**Which of the crystals of space group P-4m2 that contain selenium reaches a given elastic constant C33**

Which of 8 crystals of space group P-4m2 that contain selenium has an elastic constant C33 of 78.6 GPa, within 1.0 GPa? This is answered by calculating the elastic constant C33 of one candidate at a time, with r2SCAN in GPAW 26.7.0. For each candidate, the mean nearest-neighbour distance is already known from previous calculations. These values are listed below.

| candidate | mean nearest-neighbour distance (Å) |
|---|---|
| GaAgSe2 | 2.491 |
| Al3CuAs2Se2 | 2.435 |
| Zn3HgSe4 | 2.481 |
| ZnCdSe2 | 2.511 |
| MgZn3Se4 | 2.469 |
| CsKMgSe2 | 2.999 |
| LiGa3As2Se2 | 2.458 |
| Ga3CuAs2Se2 | 2.432 |

Among crystals of space group P-4m2 that contain selenium, earlier results suggest that the elastic constant C33 mostly falls as the mean nearest-neighbour distance rises. The search uses this to choose the next candidate.

1. Zn3HgSe4 is calculated first, with a result of 83.9 GPa.
2. To bring the result down, the search picks a crystal with a larger mean nearest-neighbour distance: GaAgSe2 (2.491 Å). It gives 86.7 GPa.
3. The result for GaAgSe2 moved away from the target, against the rule of thumb. So the mean nearest-neighbour distance is not all that counts, and the search continues. To bring the result down, the search picks a crystal with a larger mean nearest-neighbour distance: ZnCdSe2 (2.511 Å). It gives 78.3 GPa.

With this result the search is complete. It took three runs in total.